Goal: the strain along [001] under uniaxial stress at which the minimum optical phonon frequency of AlAu2 (I4/mmm) reaches 98.9 cm⁻¹, within 0.5 cm⁻¹. Calculations with PBEsol in VASP answer this. Runs are possible only at -3, -2, -1 and 0 %.

At -1 %, the first run gives 94.4 cm⁻¹. The value is too low, but a single run cannot tell which way to move. At -3 % we get 99.9 cm⁻¹. The target lies between the results at -3 % and -1 %, so the next run is at -2 %, between them. It gives 97.2 cm⁻¹. No setting meets the target. -3 % and -2 % are neighbours and bracket 98.9 cm⁻¹, yet both miss the tolerance. Closest: -3 %, at 99.9 cm⁻¹. Linear interpolation places the target near -2.6 %.

All runs described above, in the order made:

| strain (%) | min. optical phonon at Γ (cm⁻¹) |
|---|---|
| -1 | 94.4 |
| -3 | 99.9 |
| -2 | 97.2 |